# Choosing the biaxial strain in the (11-20) plane that gives La2O3 (P-3m1) a wanted density

We look for the biaxial strain in the (11-20) plane at which La2O3 (P-3m1) has a density of 6.983 g/cm³. A deviation of up to 0.020 g/cm³ is accepted. The calculations use PBEsol in the unnamed plane-wave code. The only settings that can be computed are -4.5, -3, -1.5 and 0 %.

At 0 %, the first run gives 6.779 g/cm³. At this point the value is too low. The relevant fact is that stretching a crystal usually lowers its density. This points to −1.5 % as the next setting. The run gives 6.880 g/cm³. The last two runs define a straight line. That line meets the target at about −3.0 %. The next run is at the nearest available setting, −3 %, and gives 6.983 g/cm³. The result lies within the tolerance. The search took three runs in total.

The table below gives each run in turn. The sequence matches the order of the work.

```
strain (%)  density (g/cm³)
0                     6.779
−1.5                  6.880
−3                    6.983
```